## Which biaxial strain in the (010) plane gives MnCo4W3P4 (Pm) the wanted net spin moment per atom

To find the biaxial strain in the (010) plane at which MnCo4W3P4 (Pm) has a net spin moment per atom of 0.306 μB (within 0.007 μB), I ran PBEsol calculations in GPAW. Calculations can only be done at -1.6, -0.8, 0, +0.8 and +1.6 %.

The first run, at 0 %, gives 0.251 μB. That is too low, and one run does not show which way to go, so the second run is at +1.6 %. It gives 0.302 μB. That meets the target of 0.306 μB: at +1.6 % the value is 0.302 μB, after two runs in total.